Finding the share of S replaced by P that gives NbMo3S8 (Pmm2) a chosen lattice parameter c

We look for the share of S replaced by P that brings the lattice parameter c of NbMo3S8 (Pmm2) to 5.572 Å, within 0.002 Å, using r2SCAN+D3(BJ) calculations in the unnamed plane-wave code. Runs are possible only at the following settings: 0, 3.12, 6.25 and 12.5 %.

Starting at 12.5 %, the result is 5.609 Å. With the first run at the edge of the range already too high, the remaining candidates all lie on one side. The next is 3.12 %, with 5.580 Å. By a straight line through the last two points, the target lies at about 0.5 %. 0 % is nearest and gives 5.572 Å. This lies within the tolerance of the target, so no further run is needed. Total: three runs.